Crystals that contain zinc: identification of a crystal with a target effective hole mass

To identify a crystal with an effective hole mass of 0.623 mₑ (tolerance 0.020 mₑ) among 11 crystals that contain zinc, candidates were calculated sequentially with GLLB-SC in GPAW. The crystal structures had been relaxed with PBE before these calculations. Values of band gap for each candidate, from earlier calculations, are listed below.

```
candidate             band gap (eV)
ZnCd2TeSe2 (P3m1)             1.139
Zn3Cd3TeSe3S2 (P31m)          1.744
Zn3CdSe4 (Pmm2)               1.756
ZnGa2Se4 (I-4)                2.402
Zn2As3I (C2/c)                1.566
MgZnCd2Te3Se (Pm)             1.786
Zn7HgS8 (Pm)                  2.590
ZnCdHgTe3 (Cm)                0.547
Mg5ZnSe6 (R3)                 4.229
MgZn2CdS4 (P3m1)              2.974
Zn5PbSe6 (P3m1)               1.752
```

Earlier results for crystals that contain zinc show that those with a larger band gap mostly have a larger effective hole mass. This guides the choice of candidates. The search starts with Zn7HgS8, which gives 0.560 mₑ. The result falls short of the target. The next candidate has a larger band gap: MgZn2CdS4 (2.974 eV), which gives 0.625 mₑ. This meets the target of 0.623 mₑ, so the search ends with this crystal after two runs.